The target is a Fermi velocity of 4.934 ×10⁵ m/s for Cd2TeSe (R-3m), with a tolerance of 0.030 ×10⁵ m/s. We vary the strain along [0001] under uniaxial stress and compute each setting with PBEsol in VASP. The setup permits runs at -1.2, 0, +1.2 and +2.4 %. No intermediate or further settings enter the calculation.

Starting at 0 %, we find 4.699 ×10⁵ m/s. Too low. A single run gives no direction, so we add a run at −1.2 %, which yields 4.502 ×10⁵ m/s.

The last two runs define a line that meets the target at roughly +1.4 %. We take the nearest setting, +1.2 %, and get 4.925 ×10⁵ m/s. This lies within the tolerance, and the search ends after three runs.